Using VASP 6.6.1 and rSCAN, we sought the biaxial strain in the (111) plane at which the band gap of TiRuTe (half-Heusler) comes to 0.742 eV, with a tolerance of 0.020 eV. The calculations are limited to 0, +1.5, +3 and +4.5 %.

The run at 0 % comes first and gives 1.002 eV.

Since the first run was already at an end of the range and came out too high, all remaining settings lie on one side. +1.5 % is next and gives 0.874 eV.

From a straight line through the last two runs, the estimate is +3.0 %. The run at +3 %, nearest to it, gives 0.776 eV.

The last step went the right way but not far enough, so the next run is at +4.5 %. It gives 0.701 eV.

Neither +3 % nor +4.5 %, which are neighbours among the available settings, gives a result within tolerance, although 0.742 eV lies between the two. The nearest result is 0.776 eV, from +3 %. Interpolating linearly gives about +3.7 %.